To find which of 8 crystals of space group Cm reaches a minimum direct gap of 0.40 eV within 0.04 eV, the candidates are calculated one after another with GPAW at the PBE+D3(BJ) level.

For each of the candidates, the volume per atom has already been calculated in earlier work, and these values are collected in the table below.

```
candidate    volume per atom (Å³)
Bi5SbTe9                   33.170
AlGa4InAs6                 23.900
ScSbTe2Se                  27.844
Ga2SeS                     23.187
Ga6SeS5                    22.285
Ga2In4TeSe5                28.374
BiSb3Te3S3                 27.597
AsPN2F4                    13.983
```

Since earlier results for crystals of space group Cm show that those with a larger volume per atom mostly have a smaller minimum direct gap, the volume per atom of each candidate offered a guide to where its minimum direct gap would lie. The first candidate is Ga6SeS5, whose minimum direct gap comes out as 1.30 eV. Because the last value is too high, BiSb3Te3S3 is chosen next for its larger volume per atom of 27.597 Å³, yielding 0.40 eV. This crystal is therefore the one that was sought, and the search ended there.